At which share of P replaced by Sb does the mean nearest-neighbour distance of In5As3P2 (C2) come to 2.605 Å, within 0.004 Å? This was determined from PBEsol calculations in VASP. Only the settings 0, 25, 50, 75 and 100 % are accessible in the present set of runs.

At 25 %, the initial calculation yields 2.597 Å. This is too low. Since one run does not show which direction to take, a second run was made at 50 %, giving 2.615 Å. Linear interpolation between the results for the adjacent settings 25 % and 50 % reaches the target of 2.605 Å at about 36 %, but no available setting lies there. Both results fall outside the tolerance, and the closer one, 2.597 Å, belongs to 25 %.